A crystal with a lattice parameter a of 4.249 Å, to within 0.003 Å, is to be found among 12 crystals of space group P6/mmm that contain carbon. Each candidate is calculated in turn with GFN1-xTB in tblite. The following table gives the known mean atomic mass of each candidate.

```
candidate  mean atomic mass (u)
AgC6                       25.7
LiCdC12                    18.8
LiHgC12                    25.1
NaCdC12                    20.0
NaC12                      12.9
AgC12                      19.4
LiZnC12                    15.5
LiInC12                    19.0
CuC6                       19.4
LiC6                       11.3
ZnC6                       19.6
CdAgC12                    26.0
```

In the earlier results for crystals of space group P6/mmm that contain carbon, the lattice parameter a was mostly smaller for crystals whose mean atomic mass is higher. This trend guided the order in which candidates were examined.

1. First, NaC12 is calculated, giving a lattice parameter a of 4.285 Å.
2. Since the value is too high, a candidate with a higher mean atomic mass is chosen. LiCdC12 (18.8 u) gives 4.285 Å.
3. The last value lies above the target. Moving to a higher mean atomic mass, LiHgC12 (25.1 u) is calculated, and 4.289 Å is obtained.
4. Contrary to the rule of thumb, LiHgC12 lies further from the target. The mean atomic mass alone therefore does not decide the result, and the search goes on. A crystal with a higher mean atomic mass is required, as the last value is too high. CdAgC12, whose mean atomic mass is 26.0 u, yields 4.251 Å.

CdAgC12 meets the target with 4.251 Å, after four runs.